The goal was to identify which of 11 crystals of three elements has a mean nearest-neighbour distance of 2.0761 Å to within 0.0400 Å. For this purpose, the mean nearest-neighbour distance was calculated with WC in GPAW, one candidate after another.

For all candidates, the mean atomic mass is available in advance and is summarized below.

\begin{tabular}{lrr}
\hline
candidate & structure & mean atomic mass (u) \\
\hline
Al3As2P & Cm & 44 \\
AgHF2 & R-3m & 37 \\
PbAs2O6 & P-31m & 50 \\
ZrSiO4 & P-6m2 & 31 \\
Ta6As5P & P-62m & 124 \\
Na2PtSi2 & P-3m1 & 59 \\
AlIn3As4 & P-43m & 84 \\
TiSi5N8 & F-43m & 21 \\
CdSnS2 & R-3m & 74 \\
LuGaO3 & cubic perovskite & 59 \\
BaRh2As2 & I4/mmm & 99 \\
\hline
\end{tabular}

The choice of candidates was guided by earlier results for crystals of three elements, in which a higher mean atomic mass mostly goes together with a larger mean nearest-neighbour distance.

1. The initial calculation, for TiSi5N8, gives 1.8541 Å.
2. This is below the target, so we turned to a crystal with a higher mean atomic mass, namely AgHF2 (37 u), which gives 1.4712 Å.
3. The value for AgHF2 departs further from the target, against the expected trend, so the mean atomic mass evidently does not determine the outcome on its own. We nevertheless continued the search. As the value lies below the target, the search continued with AlIn3As4, which has a higher mean atomic mass of 84 u and gives 2.5341 Å.
4. The value exceeds the target, and we therefore selected PbAs2O6, whose mean atomic mass of 50 u is lower. Its calculation gives 1.9351 Å.
5. The value falls short of the target, and we therefore selected LuGaO3, whose mean atomic mass of 59 u is higher. Its calculation gives 2.0659 Å.

With agreement within the tolerance, this crystal is the one sought, found after five runs.